Which of 12 crystals that contain zinc has a volume per atom of 24.772 Å³, within 0.700 Å³, is examined here with rVV10 in the unnamed plane-wave code, the volume per atom being calculated for one candidate at a time.

The mean atomic mass is already known for each candidate and is listed in the following table.

```
candidate           mean atomic mass (u)
ZnSnSe2 (P-6m2)                    85.51
Zn3GeO4 (R3m)                      41.60
ZnPbTe2 (P6_3mc)                  131.94
CdZnS2 (P-6m2)                     60.48
ZnSiSe3 (Cm)                       66.08
ZnPb2H6 (P2_1/c)                   53.98
ZnPbS2 (P-6m2)                     84.17
ZnFeO2 (P4mm)                      38.31
MnZnCl4 (C2/m)                     43.69
Zn5Ge3O8 (Cm)                      42.05
Zr4Ti4ZnAg3 (I4mm)                 78.78
ZnGe2SnO4 (Pmm2)                   49.17
```

Earlier results indicate that, within crystals that contain zinc, the volume per atom mostly rises with the mean atomic mass: those with a higher mean atomic mass have a larger volume per atom. The search was directed on this basis. The search is begun with ZnSnSe2, giving 31.155 Å³. The result lies above the target. Accordingly, CdZnS2, whose mean atomic mass of 60.48 u is lower, is calculated next and gives 25.466 Å³. This crystal meets the target within the tolerance and is thus the one being looked for.